### Search over strain along [001] under uniaxial stress for the mean nearest-neighbour distance of TiMo (Cmmm)

Target for TiMo (Cmmm): mean nearest-neighbour distance of 2.635 Å, tolerance 0.003 Å. The setting varied is strain along [001] under uniaxial stress. Calculations use PET-OMAD-S in UPET. The available settings are -1.5, 0, +1.5 and +3 %, and no others can be run.

The starting run, at 0 %, yields 2.652 Å. Current result: too high. Because stretching a crystal usually moves its atoms apart, -1.5 % is the setting to try next. The run gives 2.633 Å. That meets the target of 2.635 Å within tolerance. Search closed after two runs. Interpolated setting for exactly 2.635 Å: about -1.34 %.